For MoS2 (2H-MoS2 type), the biaxial strain in the plane normal to [001] is to be found at which the shortest interatomic distance equals 2.404 Å to within 0.001 Å. The question is answered by calculations with PBE+D3(BJ), using the unnamed plane-wave code. No settings other than -4.47, -3.15, -1.01, -0.24, 0 and +0.52 % were considered in the calculations.

A first run is made at 0 %. It gives 2.400 Å. The next run used +0.52 %, which gave 2.403 Å. This setting was chosen on the side indicated by physics, since stretching a crystal usually moves its atoms apart and the preceding value was too low. The deviation from the target is within the tolerance. The search was therefore closed.